### Search over biaxial strain in the (100) plane for the target band gap of In4Se3S (Cm)

The question is which biaxial strain in the (100) plane gives In4Se3S (Cm) a band gap of 0.9 eV, within 0.1 eV. It was answered by calculations with PBE+D3(BJ) in GPAW. Bear in mind that we can only look at -3, -1.5, 0 and +3 %, since those are the settings for which runs can be done here.

The search begins at 0 %, which gives 0.4 eV. Too low so far, and one point is not enough to choose a direction. The second run, at +3 %, gives 0.0 eV.

From the last two runs, a linear estimate places the target at about -3.8 %. At -3 %, the closest available setting, the result is 0.9 eV. That is close enough to the target of 0.9 eV, and the search ends.